## Finding the biaxial strain in the (11-20) plane at which ZnHgS2 (P3m1) reaches a target density

Question: at which biaxial strain in the (11-20) plane does the density of ZnHgS2 (P3m1) reach 6.20 g/cm³, within 0.01 g/cm³? Calculations with Stillinger-Weber in LAMMPS answer it. Runs are possible only at -1, 0, +1 and +2 %.

We start at 0 % and get 6.14 g/cm³. With the value too low, the search turns to -1 %, because stretching a crystal usually lowers its density. The run gives 6.20 g/cm³. With this result inside the tolerance, the search ends. It takes two runs in all.